## Biaxial strain in the (10-10) plane as a control on the band gap of AlInO3 (R3m)

Our target is a band gap of 2.10 eV for AlInO3 (R3m), within 0.01 eV. We vary the biaxial strain in the (10-10) plane and calculate each setting with PBEsol in SIESTA 5.4.2. Here the calculation accepts only a few settings, namely -2.25, -1.5, -0.75 and 0 %.

We begin at 0 %, which gives 2.04 eV. Our first choice is the setting at one end of the range, and the result is too low. Only one side is left to search. We continue with −0.75 %, which gives 2.07 eV. If we draw a straight line through the last two results, it hits the target near −1.50 %. At −1.5 %, the nearest setting, we obtain 2.10 eV. We are now within the tolerance, so no further run is needed. The search takes three runs in total.